## Tuning the volume per atom of TaC (rock salt) through the share of Ta replaced by Mo

In this exercise we ask at which share of Ta replaced by Mo the volume per atom of TaC (rock salt) reaches 10.370 Å³, within 0.040 Å³. We answer the question with PBEsol calculations in Quantum ESPRESSO. Keep in mind that runs are available only at 0, 25, 50, 75 and 100 %, so the answer has to be one of these values.

As a starting point we take 50 %, and the result is 10.546 Å³. This is too high, and from a single run we cannot tell which way to go, so we make a second run at 25 %. It gives 10.743 Å³. If we draw a straight line through the two most recent results, it meets the target near 72 %. We therefore run at 75 %, the closest setting we can use, and get 10.346 Å³. This is close enough to 10.370 Å³, so the answer is 75 %, where we obtain 10.346 Å³. The search took three runs.